This search goes through 9 crystals of space group Pm that contain tin to find a transverse speed of sound of 1.27 km/s, within 0.10 km/s. We calculate the transverse speed of sound with PET-OMat-S in UPET 0.3.1 for one crystal at a time. We know the volume per atom of each candidate from earlier calculations, and the table shows these values.

```
candidate      volume per atom (Å³)
Co2Pt2SiSn3                    17.7
ZnAl2SnN4                      12.2
Si5SnN8                        11.5
CoAgPdSn                       16.4
Sr4Ca4Ge3Sn                    32.1
Si4GeSn2C5                     13.8
InCuAg4Sn2                     20.0
V3Co3Si2GeSn                   14.3
Nb3Ni3Si2GeSn                  15.9
```

Among crystals of space group Pm that contain tin, a larger volume per atom mostly goes with a lower transverse speed of sound, as earlier results show. The search uses this to choose its candidates.

The search starts with V3Co3Si2GeSn, whose transverse speed of sound comes out as 2.96 km/s. Since the value is too high, we choose InCuAg4Sn2, with a larger volume per atom of 20.0 Å³. The calculation gives 1.21 km/s. This value meets the target of 1.27 km/s, so the search has found its crystal.